## Finding a target transverse speed of sound among crystals with the wurtzite structure

Question: which of 10 crystals with the wurtzite structure has a transverse speed of sound of 1.950 km/s, within 0.200 km/s? Method: PET-OMat-S+D3(BJ) in UPET, one candidate per run. The mean atomic mass of each candidate is already known and listed below.

| candidate | mean atomic mass (u) |
|---|---|
| BN | 12.4 |
| InP | 72.9 |
| HgTe | 164.1 |
| InAs | 94.9 |
| CdTe | 120.0 |
| ZnSe | 72.2 |
| MgS | 28.2 |
| InN | 64.4 |
| ZnTe | 96.5 |
| AlN | 20.5 |

For crystals with the wurtzite structure, the transverse speed of sound mostly falls as the mean atomic mass rises. Earlier results show this. The choice of the next candidate follows it.

The search starts with InN. The result is 2.886 km/s. This is too high. A crystal with a higher mean atomic mass is next: InP, with 72.9 u. It gives 2.562 km/s. The result is above the target. The next candidate should have a higher mean atomic mass. InAs, at 94.9 u, gives 2.116 km/s. That is close enough to 1.950 km/s. This crystal is the one looked for.